Setting the biaxial strain in the (0001) plane to get the target density for ZnCdHgS3 (P3m1)

I wanted to find the biaxial strain in the (0001) plane at which ZnCdHgS3 (P3m1) has a density of 5.857 g/cm³ (tolerance 0.010 g/cm³), so I ran VASP with PBEsol at several settings. I can't choose the setting freely. The runs can be done at -3.6, -2.4, -1.2 and 0 % and at no other values.

I began with 0 %, which gave 5.686 g/cm³. The value so far was too low. Since stretching a crystal usually lowers its density, I knew which side to go to, and the next run at -1.2 % gave 5.767 g/cm³. The last two runs, joined by a straight line, point to about -2.5 %. I went with -2.4 %, the closest I could do, which gave 5.851 g/cm³. This meets the target of 5.857 g/cm³ within the tolerance, and I ended the search after three runs.